A crystal with a set change in volume per atom, sought among zirconium-doped crystals that contain oxygen

Target: a change in volume per atom of 3.2 %, within 0.2 %, among 16 zirconium-doped crystals that contain oxygen. Each candidate is calculated in turn with PET-OMat-S in UPET. Known distance to the site's neighbours of the candidates, from previous calculations:

| candidate | crystal structure | defect | mean distance to neighbours (Å) |
|---|---|---|---|
| TaNO | P2_1/c | Zr-doped, cell of 24 atoms | 2.19 |
| ScAl3O6 | R3 | Zr-doped, cell of 40 atoms | 2.12 |
| Al3GaO6 | R3 | Zr-doped, cell of 40 atoms | 2.11 |
| Y2TaNbO8 | C2 | Zr-doped, cell of 24 atoms | 2.26 |
| BaSrTi2O6 | Amm2 | Zr-doped, cell of 30 atoms | 2.10 |
| MgTaNbO6 | P-42_1m | Zr-doped, cell of 36 atoms | 2.10 |
| Nb2O5 | C2/m | Zr-doped, cell of 28 atoms | 2.11 |
| NaLiTa2O6 | R3 | Zr-doped, cell of 40 atoms | 2.09 |
| LaYTa2O8 | C2 | Zr-doped, cell of 48 atoms | 2.28 |
| TiNbO4 | Pmma | Zr-doped, cell of 24 atoms | 2.04 |
| HfTiO4 | P2_1/m | Zr-doped, cell of 24 atoms | 2.04 |
| La5YO9 | P3m1 | Zr-doped, cell of 45 atoms | 2.09 |
| Ta2O5 | Pbam | Zr-doped, cell of 28 atoms | 2.04 |
| IrO2 | P4_2/mnm | Zr-doped, cell of 24 atoms | 2.08 |
| AlGaIn2O6 | P-6m2 | Zr-doped, cell of 30 atoms | 2.17 |
| Sr2TiO4 | I4/mmm | Zr-doped, cell of 35 atoms | 2.08 |

The choice was guided by earlier results for zirconium-doped crystals that contain oxygen: where the distance to the site's neighbours is larger, the change in volume per atom is mostly smaller. First candidate: Zr-doped Sr2TiO4. Result: 2.6 %. Below target, so the next candidate has a smaller distance to the site's neighbours: Zr-doped TiNbO4 at 2.04 Å, giving 3.0 %. Zr-doped TiNbO4 meets the target of 3.2 % with 3.0 %, after two runs.